The goal is a lattice parameter b of 22.3354 Å, within 0.1000 Å, for GaIn4Sb5 (Imm2), and the setting we vary is the share of Sb replaced by As. All runs use LDA in CP2K 2026.2. Only the settings 0, 40, 60, 80 and 100 % are available for runs, so the search is limited to these.

At 60 %, the first calculation yields 21.6208 Å.

This is too low, and a single run does not tell us which way to go, so a second run is made at 100 %. It gives 21.0922 Å.

Fitting a straight line through the two most recent results gives about 6 %, and the nearest setting, 0 %, yields 22.5686 Å.

Because the runs at 0 % and 60 % lie on either side of the target, we run at 40 % next and obtain 21.9427 Å.

No available setting gives a result within the tolerance. The target, 22.3354 Å, falls between what 0 % and 40 % produce, and these two are neighbours in the range. Of them, 0 % comes closest at 22.5686 Å. Interpolating linearly between the two results puts the target at roughly 15 %.

Below, each run mentioned in the text appears once, in the same order as it was made.

```
share replaced (%),b (Å)
60,21.6208
100,21.0922
0,22.5686
40,21.9427
```